Using PBEsol in Quantum ESPRESSO 7.5, we look for the pressure at which the band gap of BaSrHfTiO6 (F-43m) equals 2.682 eV to within 0.010 eV. Keep in mind that calculations can be run only at 0, 5, 10, 15 and 20 GPa, so the answer has to be one of these settings.

The first run, at 10 GPa, gives 2.638 eV. This is too low, and one run does not tell us which way to go, so a second run is made at 5 GPa. It gives 2.579 eV. The last two points, joined by a straight line, suggest about 13.7 GPa. We take the nearest available setting, 15 GPa, which gives 2.689 eV. This meets the target of 2.682 eV within the tolerance, so no further runs are needed.

The table below lists all of the runs described above, in the order in which they were made.

```
pressure (GPa)	band gap (eV)
10	2.638
5	2.579
15	2.689
```